### Adjusting the pressure to obtain a chosen lattice parameter c for Si4GeSnC4 (P3m1)

To find out at which pressure the lattice parameter c of Si4GeSnC4 (P3m1) equals 15.8804 Å to within 0.0400 Å, a series of GFN1-xTB calculations was run in tblite 0.8.0. Only the settings 0, 2, 4 and 6 GPa were available for the runs.

A first run was made at 0 GPa and gave 16.1828 Å. Physics gives a clear hint here: pressure usually shortens the lattice parameters. With the value too high, the next setting to try was 4 GPa, and it produced 15.8829 Å. This meets the target of 15.8804 Å within the tolerance, which brought the search to an end.